## The maximum zone-centre phonon frequency without LO shift of LaH2F (P6/mmm) as a function of strain along [11-20] under uniaxial stress

Goal: a maximum zone-centre phonon frequency without LO shift of 1171.9 cm⁻¹ for LaH2F (P6/mmm), within 4.0 cm⁻¹, by choice of strain along [11-20] under uniaxial stress. The runs are done with PBEsol in the unnamed plane-wave code. The calculations can be set up for the following settings and no others: -3, -2, -1 and 0 %.

At -3 %, the first calculation yields 1180.0 cm⁻¹.
The first result, taken at an end of the range, was too high. This leaves only one direction open. Running with -2 % gives 1160.0 cm⁻¹.
The settings -3 % and -2 % are neighbours, and the target of 1171.9 cm⁻¹ lies between their results. Neither result is within the tolerance. The closest is -3 %, with 1180.0 cm⁻¹. A straight line between the two results reaches the target at about -2.6 %.